Using rev-vdW-DF2 in VASP 6.6.1, we calculate the formation energy of 16 crystals that contain molybdenum one by one until a value of −0.544 eV/atom, within 0.030 eV/atom, is found.

Earlier calculations give the volume per atom for every candidate, as listed in the following table.

| candidate | volume per atom (Å³) |
|---|---|
| ReMoSe4 (Cm) | 20.338 |
| NbMoSe4 (P-6m2) | 21.183 |
| ReMoTe2Se2 (P3m1) | 22.528 |
| TiMoTe4 (Pmn2_1) | 25.497 |
| Nb3MoSe6S2 (P3m1) | 20.968 |
| Mo6As5P (P-62m) | 15.924 |
| MoTe2 (Pa-3) | 25.343 |
| LiAuMoCl6 (R3) | 22.414 |
| TaMoSe4 (P2/m) | 21.047 |
| Mo4Te3Se3O2 (Pm) | 20.322 |
| TaMoTeS3 (P3m1) | 20.195 |
| NbMo3Se8 (P-6m2) | 20.827 |
| WMoTe2S2 (Cm) | 22.190 |
| Mo2Te3S (P3m1) | 23.223 |
| MoSnTe4 (P-6m2) | 28.082 |
| MoSn2Te6 (C2/m) | 29.519 |

Earlier results for crystals that contain molybdenum link a larger volume per atom to a higher formation energy in most cases, and the candidates are chosen accordingly.

We start with NbMo3Se8, which gives −0.721 eV/atom.

Being below the target, the result calls for a larger volume per atom. The next candidate, ReMoTe2Se2 at 22.528 Å³, gives −0.178 eV/atom.

The linear estimate from the last two results places the target near a volume per atom of 21.381 Å³. The closest remaining candidate is NbMoSe4, at 21.183 Å³, which yields −0.766 eV/atom.

A straight line through the two most recent results meets the target at a volume per atom near 21.691 Å³. The nearest remaining candidate, WMoTe2S2 with 22.190 Å³, gives −0.545 eV/atom.

With a result matching −0.544 eV/atom, this crystal is the one sought, identified after four runs.